Among 14 crystals of space group R3c, I look for one whose elastic constant C33 is 36.6 GPa within 9.0 GPa. Each candidate gets its own SevenNet-0 calculation in SevenNet 0.13.0. The formation energy of each candidate is known from earlier calculations and is listed below.

```
candidate  formation energy (eV/atom)
ZnSnO3                        -1.5602
GdGaO3                        -2.6700
GaInO3                        -1.6977
GaInS3                        -0.4836
AlInO3                        -2.2545
AlInS3                        -0.7409
LiTaO3                        -2.7481
ZnSiO3                        -2.0282
MgTiO3                        -2.9747
ScInO3                        -2.5556
ScAlO3                        -3.2780
HfZnO3                        -2.6721
Ag3AsO3                       -0.5568
CdSnO3                        -1.4463
```

The choice follows what earlier results show for crystals of space group R3c, namely that the elastic constant C33 tends to fall as the formation energy rises.

For LiTaO3, the first candidate, the elastic constant C33 comes out as 230.4 GPa.

Too high, so I move to a higher formation energy and pick GaInS3 (-0.4836 eV/atom). The result is 22.3 GPa.

From the last two results, a linear estimate puts the target at a formation energy of about -0.6392 eV/atom. Among the remaining crystals, Ag3AsO3 is closest with -0.5568 eV/atom. It gives 109.0 GPa.

No untried candidate has a formation energy in the window from -0.5568 eV/atom to -0.4836 eV/atom, which is where the results and the search rule point. I therefore end the search after three runs. The nearest value came from GaInS3: 22.3 GPa.